# Crystals of four elements: which one has the wanted formation energy

This search covers 11 crystals of four elements. The goal is a formation energy of −0.85 eV/atom, within 0.09 eV/atom. Each candidate is calculated in turn with LDA in Quantum ESPRESSO.

Earlier calculations give the mean nearest-neighbour distance for every candidate. They are listed here.

| candidate | structure | mean nearest-neighbour distance (Å) |
|---|---|---|
| Ca2TiSnO6 | P4/mmm | 2.07 |
| Y6AlPbC2 | P4/mmm | 2.59 |
| Cs2CdSe2O6 | R-3m | 2.01 |
| NbCrMo2N4 | P-3m1 | 2.10 |
| Na4Ta3NbO12 | Im-3m | 2.12 |
| K2SnBi2S6 | P-31m | 2.72 |
| Na2NbSbO6 | Fm-3m | 2.11 |
| TaWSeS3 | P3m1 | 2.44 |
| SrCaC2O6 | R-3 | 1.51 |
| ZrPbSeO2 | P4/mmm | 2.35 |
| TaMoTeS3 | P3m1 | 2.48 |

For crystals of four elements, earlier data link mean nearest-neighbour distance and formation energy. A larger mean nearest-neighbour distance mostly comes with a higher formation energy. The search follows this link. The first crystal tried is Na4Ta3NbO12, with a formation energy of −2.91 eV/atom. This lies below the target. Next is K2SnBi2S6, whose mean nearest-neighbour distance is larger, at 2.72 Å. Its result is −0.77 eV/atom. This crystal reaches −0.85 eV/atom within the tolerance. The search stops here.